Using CHGNet 0.3.0 in the chgnet package, we will search for the share of Si replaced by Ga at which the lattice parameter a of Si (C2/m) comes to 13.9830 Å, allowing a deviation of 0.0040 Å. In this tutorial, the only settings we can run are 0, 3.12, 6.25 and 12.5 %.

The first calculation, at 0 %, gives 13.9693 Å. At this point the search has one direction open: the first run used an end setting and its value was too low. So 3.12 % is next, and it gives 13.9907 Å. Since 0 % and 3.12 % are neighbouring settings and their results lie on opposite sides of 13.9830 Å, there is nothing in between to try, and neither result is within the tolerance. The best we can report is 3.12 %, with 13.9907 Å. Linear interpolation between the two gives about 2.0 % as the point where the target would be reached.